This entry records a search for the strain along [0001] under uniaxial stress at which SiC (P6_3mc) attains a maximum zone-centre phonon frequency without LO shift of 917 cm⁻¹ to within 2 cm⁻¹, using PET-OMat-S in UPET. For this question the available runs cover -2.4, -1.6, -0.8 and 0 % only.

The search begins at 0 %, where the result is 903 cm⁻¹. The opening run sat at the end of the available range and fell short of the target. Only one direction is left to try, so -1.6 % follows, with a result of 929 cm⁻¹. Taking a straight line through the previous two runs, the target falls at about -0.86 %, and the closest setting that can be used, -0.8 %, produces 917 cm⁻¹. The result lies within the allowed deviation from the target, so the search ends after three runs.